On the pressure required for a given density of TiHgBi2O6 (P4mm)

The task is to find the pressure at which the density of TiHgBi2O6 (P4mm) reaches 9.162 g/cm³, within 0.030 g/cm³. This is answered by calculations with LDA in SIESTA. Only the settings 0, 2, 4 and 6 GPa are available for the runs.

The first run, at 0 GPa, gives 8.784 g/cm³. The result so far is too low, and since pressure raises the density, the setting 4 GPa is the appropriate next step. It gives 9.154 g/cm³. This lies within the tolerance of the target value, and no further runs are needed.